Matching a target change in volume per atom among point defects in crystals that contain selenium

The question is which of 12 point defects in crystals that contain selenium has a change in volume per atom of 0.6 %, within 0.1 %. To answer it, the change in volume per atom is calculated with PET-MAD-S 1.6+D3(BJ) in UPET, one candidate after the other.

Earlier calculations give the distance to the site's neighbours for every candidate, as shown in the table.

| candidate | crystal structure | defect | mean distance to neighbours (Å) |
|---|---|---|---|
| Sb2Te2Se | P-1 | Cl-doped, cell of 30 atoms | 3.1348 |
| GaIn3Se2S2 | P3m1 | Te-doped, cell of 32 atoms | 2.7681 |
| In2SeS | R3m | 14.3% Cl | 2.6758 |
| Mg3Zn3SeS5 | P3m1 | Li-doped, cell of 36 atoms | 2.4264 |
| Sn4Se3S5 | P3m1 | Sb-doped, cell of 36 atoms | 2.6249 |
| Mo4Se3S5 | P3m1 | 20% As | 2.5977 |
| MoSeS | P-6m2 | As-doped, cell of 36 atoms | 2.5449 |
| BiSb3Se6 | R3m | 16.7% Br | 2.9605 |
| InSe | R3m | 12.5% Al | 2.5093 |
| Cu3PSe4 | I-42m | Ge-doped, cell of 32 atoms | 2.3728 |
| Hf3SeS5 | P3m1 | 20% Bi | 3.1205 |
| WTeSe | Cm | Nb-doped, cell of 24 atoms | 2.7241 |

Within point defects in crystals that contain selenium, those with a larger distance to the site's neighbours have mostly shown a larger change in volume per atom in earlier results, and this guides the search.

First in line is Sb-doped Sn4Se3S5, with a calculated value of 0.0 %. The value falls short of the target, so the next choice is Nb-doped WTeSe, whose distance to the site's neighbours is larger at 2.7241 Å. Its result is 0.4 %. A linear estimate based on the last two results points to a distance to the site's neighbours of about 2.7737 Å, and Te-doped GaIn3Se2S2, the nearest remaining candidate at 2.7681 Å, yields 1.6 %. No match was found. The expected distance to the site's neighbours lies between 2.7241 Å and 2.7681 Å, based on the results collected and on the rule that steered the search. None of the candidates not yet tried falls inside this interval. The one that came closest was Nb-doped WTeSe, with 0.4 %.